The question here is at which biaxial strain in the (110) plane the volume per atom of CdO (rock salt) reaches 12.89 Å³, within 0.02 Å³. We answer it with r2SCAN calculations in the unnamed code. The available settings are limited to -1, 0, +1 and +2 %.

Our first try is at 0 %, which gives 13.03 Å³.
Our current value is too high, and stretching a crystal usually gives it more volume. The search therefore moves to -1 %, which gives 12.90 Å³.
This lies within the tolerance around the target of 12.89 Å³, and the search stops after two runs.